## Search over biaxial strain in the (0001) plane for the band gap of GaSe (R3m)

For GaSe (R3m), the biaxial strain in the (0001) plane giving a band gap of 1.171 eV, within 0.040 eV, was sought. The runs used r2SCAN in GPAW. Structural relaxation had been done beforehand with r2SCAN+D3(BJ). Runs were available for -1.2, 0, +1.2 and +2.4 %, and only for these.

Starting at 0 %, the calculation returned 1.472 eV. The first value exceeded the target, and a second run at +1.2 % was needed to find the direction. It gave 1.160 eV. Since this met the target within the tolerance, the search was complete after two runs. Interpolated between the runs, exactly 1.171 eV would have been reached at about +1.16 %.